We seek a crystal among 9 crystals that contain zirconium with a formation energy of -0.69 eV/atom, within 0.10 eV/atom. The formation energy is computed for one candidate at a time. The calculations use PBE in GPAW. The mean nearest-neighbour distance of every candidate is known from earlier calculations. It is shown below.

```
candidate    structure  mean nearest-neighbour distance (Å)
ZrHfTa2Si4        Pmm2                                 2.73
Zr3TaSi2Ge2         Pm                                 2.63
ZrAlNi           P-62m                                 2.59
Zr3HfNb2Zn6       Cmm2                                 2.78
SrZrCu4Si4        P4mm                                 2.49
ZrHfSn2S8         C222                                 2.55
ZrMoN2            R-3m                                 2.22
ZrO2          I4_1/amd                                 2.08
Ba3ZrNbSnO9       Amm2                                 2.24
```

We limit the rule to crystals that contain zirconium. For these, earlier results show that a larger mean nearest-neighbour distance mostly means a higher formation energy. The next candidate is chosen accordingly. The first candidate is ZrMoN2. Its formation energy comes out as -0.94 eV/atom. Too low. The next candidate needs a larger mean nearest-neighbour distance. We take Ba3ZrNbSnO9, at 2.24 Å. The result is -2.74 eV/atom. Ba3ZrNbSnO9 did not behave as expected. Its value moved away from the target. The mean nearest-neighbour distance alone does not decide the result. We continue. Since the value is too low, a larger mean nearest-neighbour distance is needed. Zr3TaSi2Ge2 has 2.63 Å and gives -0.70 eV/atom. The result meets -0.69 eV/atom. So this crystal is the answer.